The task is to find the share of P replaced by Te at which Al2GaAs2P (Cm) has a lattice parameter c of 5.6972 Å, within 0.0010 Å. I use GFN1-xTB calculations in tblite for it. The available runs cover 0, 11.11, 16.67 and 25 %, with nothing in between.

I start at 25 % and get 5.6998 Å.

The first run was made at an extreme of the available settings, and the value obtained was too high. Only the settings on one side therefore remain, and 16.67 % is taken next. It gives 5.6973 Å.

That is within the tolerance, and the search stops here.